Selection by longitudinal speed of sound within crystals that contain magnesium

The aim of this search is to find which of 13 crystals that contain magnesium has a longitudinal speed of sound of 5.1 km/s, within 0.1 km/s. The longitudinal speed of sound is calculated for one candidate at a time with SevenNet-0 in SevenNet.

The table below records the volume per atom of the candidates, taken from earlier calculations.

```
candidate	structure	volume per atom (Å³)
NaMgPt4	P-6	16.11
Mg3Zn2CdTe6	Pm	33.06
CaMg7O2F12	Pm	11.40
Ba3Mg2HgB3O9F3	R3	14.70
LiMg2Co3O8	R3m	9.97
Mg3CdCu4O8	Amm2	11.67
MgSe	rock salt	20.94
Mg3In2GeO8	Cm	12.14
MgCd4HgSeS5	Cm	26.50
MgZnSi4O10	Amm2	9.79
MgSiAs2	I-42d	24.13
MgZn3Cd2O6	P31m	13.82
MgZnS2	P4/mmm	17.31
```

The choice among the candidates draws on earlier results for crystals that contain magnesium, in which those with a larger volume per atom mostly have a lower longitudinal speed of sound.

The first candidate is MgZnSi4O10, whose longitudinal speed of sound comes out as 8.1 km/s. As the value is too high, the search moved to a larger volume per atom, taking MgCd4HgSeS5 (26.50 Å³). The outcome was 3.8 km/s. From a linear estimate through the last two points, a volume per atom of about 21.45 Å³ is expected to meet the target. MgSe, with 20.94 Å³, lies closest, and it gave 5.2 km/s. As this agrees with the target of 5.1 km/s, the crystal in question is the one sought, found after three runs.